## Tuning the volume per atom of TiSi2 (Fddd) by pressure

The target is a volume per atom of 13.602 Å³ for TiSi2 (Fddd), with a tolerance of 0.020 Å³. The setting varied is pressure, and each point is calculated with PBEsol in Quantum ESPRESSO 7.5. The accessible settings are limited to 0, 2, 4 and 6 GPa.

The search begins at 0 GPa, with a result of 13.783 Å³. Because pressure lowers the volume per atom, a value that is too high points to 4 GPa as the next setting. That run gives 13.443 Å³. By a linear estimate, the target lies at about 2.1 GPa. The next run uses 2 GPa, the nearest available, and gives 13.607 Å³. That matches the target of 13.602 Å³ within the tolerance, and the search stops here.

All runs described above are listed below in the order they were made.

| pressure (GPa) | volume per atom (Å³) |
|---|---|
| 0 | 13.783 |
| 4 | 13.443 |
| 2 | 13.607 |